### A target band gap among crystals that contain gallium

This search goes through 9 crystals that contain gallium for a band gap of 2.872 eV, within 0.100 eV. PBE calculations in SIESTA treat one candidate at a time. Atomic positions and cells were first relaxed with PBEsol. The mean atomic mass of each candidate is already known:

```
candidate,structure,mean atomic mass (u)
Ga3SbTe3Se3,Cm,95.1
SrLaGaO4,I4mm,51.5
ScGa2InO6,P-3m1,39.5
GaN,zinc blende,41.9
Zr2GaAgO6,P4/mmm,45.6
Al2GaInO6,Cm,33.5
GaAl3N4,P6_3mc,25.8
Ga2Ge,I4/mcm,70.7
ScAl2Ga3N6,P31m,32.7
```

Among crystals that contain gallium, a higher mean atomic mass has mostly gone with a smaller band gap in earlier results. The choice follows this trend.

Ga2Ge comes first. Its band gap is 0.000 eV.

That is too low, so the next candidate has a lower mean atomic mass: GaAl3N4, at 25.8 u. It gives 3.647 eV.

A linear estimate from the last two results gives a mean atomic mass of about 35.3 u. The closest remaining candidate is Al2GaInO6, with 33.5 u. It gives 2.779 eV.

This crystal meets the target of 2.872 eV, and the search ends after three runs.